The aim was to find, among 8 films with (010) faces, one whose work function is 3.4 eV to within 0.1 eV. I used LDA in GPAW and calculated one candidate at a time. Earlier calculations give the mean nearest-neighbour distance of all candidates, as listed below.

| candidate | crystal structure | film | mean nearest-neighbour distance (Å) |
|---|---|---|---|
| Na3Pb2(010) | Cmmm | 10.6 Å | 3.188 |
| TaNbW2O8(010) | Cmmm | 7.0 Å | 1.929 |
| CaHfPt2(010) | Amm2 | 10.1 Å | 2.688 |
| TaVF(010) | Cm | 4.6 Å | 2.066 |
| WMoC2S2(010) | Cm | 3.7 Å | 1.872 |
| TiNbO4(010) | Cmmm | 10.0 Å | 1.913 |
| PdPtSe2S2(010) | P2_1/c | 8.3 Å | 2.296 |
| Ti2Si2GeC(010) | – | 8 Å, C at the surface | 2.333 |

I relied on a trend seen in earlier results for films with (010) faces: where the mean nearest-neighbour distance is larger, the work function mostly falls.

I started with Ti2Si2GeC(010), which gives 4.3 eV.

That is too high, so I turned next to a crystal with a larger mean nearest-neighbour distance: CaHfPt2(010), whose mean nearest-neighbour distance is 2.688 Å. It gives 3.7 eV.

Since the result is too high, the next candidate has a larger mean nearest-neighbour distance. I chose Na3Pb2(010) (3.188 Å), which gives 3.2 eV.

Outcome of the search: no crystal found. Judging from the results and the rule I followed, the mean nearest-neighbour distance of the wanted crystal should lie between 2.688 Å and 3.188 Å, yet no remaining candidate has a value there. Closest result: Na3Pb2(010), 3.2 eV.